The aim is to find the biaxial strain in the (001) plane at which the volume per atom of ReMo4 (C2/m) reaches 15.184 Å³, within 0.020 Å³. Calculations with PBEsol in SIESTA are used to answer this. Because the runs were restricted to -1, -0.5, 0, +0.5 and +1 %, intermediate settings are not considered here.

The first run, at 0 %, gives 15.269 Å³.

As the result is too high and stretching a crystal usually gives it more volume, the search moves to −0.5 %. That run gives 15.192 Å³.

With this value inside the tolerance, no further runs are needed.